Among 10 crystals that contain phosphorus, we looked for one with a band gap of 1.933 eV, within 0.200 eV. The band gap was calculated with PBE in ABINIT 10.8.3, candidate by candidate. The crystal structures had been relaxed with LDA before these calculations. We already had the mean atomic mass of all candidates. Here it is.

| candidate | mean atomic mass (u) |
|---|---|
| AlB3P4 (P-43m) | 23 |
| Ga3AsPN (P3m1) | 55 |
| Ga2AsP (P3m1) | 61 |
| Al3AsPN (P3m1) | 33 |
| In3AsP2 (P6_3mc) | 80 |
| AlGaP2O8 (C2) | 24 |
| AlP (wurtzite) | 29 |
| GaPO4 (C222_1) | 27 |
| In3SbAsP (Imm2) | 95 |
| In3AsPN (P3m1) | 77 |

We relied on a trend seen in crystals that contain phosphorus. Where the mean atomic mass was higher, the band gap was mostly smaller. The next candidate was picked on that basis.

A first calculation on In3AsPN gave a band gap of 0.000 eV.

Below the target. A crystal with a lower mean atomic mass was needed. We took Ga3AsPN (55 u), which gave 0.000 eV.

That was too low. So a crystal with a lower mean atomic mass came next: AlP, with 29 u. It gave 1.929 eV.

That was within the tolerance, so this crystal was the one sought. No more crystals were tried.